This search addresses the share of Co replaced by Mn at which ZnCo3F8 (P2/m) attains a volume per atom of 12.886 Å³ (tolerance 0.060 Å³), using GPAW at the PBE level. Runs could be performed at 0, 33.3, 66.7 and 100 % only.

The search is started at 0 %, where 12.079 Å³ is obtained. The value from the first run at an extreme setting was found to be too low, which left settings on one side only. 66.7 % was taken next and gave 12.922 Å³.

This result is within the tolerance, so the search was concluded. By interpolating between the calculated points, a value of precisely 12.886 Å³ is expected near 63.9 %.